Which of 11 crystals that contain tin has a density of 10.11 g/cm³, within 0.30 g/cm³? Candidates were calculated one at a time using PET-OMat-S in UPET.

The table below gives the known mean atomic mass for every candidate.

```
candidate           mean atomic mass (u)
Si2Ge3SnN8 (Imm2)                     36
Si4Ge5Sn3C4 (Cm)                      55
TiWSn6 (C2/m)                        118
Sm2NiSnO6 (P4/mmm)                    57
Si3Ge10Sn3 (Imm2)                     73
Ni2CuAuSn2 (P-3m1)                   103
MgSnS2 (Pmmm)                         52
CsSnIBrCl (P4/mmm)                    99
Sn2TeS (P4/mmm)                       99
GeSnPbC (P-4m2)                      103
AuPtSn2 (P-3m1)                      157
```

The choice was guided by earlier results for crystals that contain tin, among which a higher mean atomic mass mostly went with a higher density. The search started with Si4Ge5Sn3C4, which gave 5.33 g/cm³. The value was below the target. TiWSn6 followed, with a higher mean atomic mass of 118 u, and yielded 8.60 g/cm³. The last two results, joined by a straight line, indicated a mean atomic mass of roughly 147 u. The next candidate was AuPtSn2 (157 u), giving 11.78 g/cm³. The search was closed after three runs with no crystal found. The guiding rule and the results placed the required mean atomic mass between 118 u and 157 u. No remaining candidate had a mean atomic mass in that interval. The nearest value recorded was 8.60 g/cm³, for TiWSn6.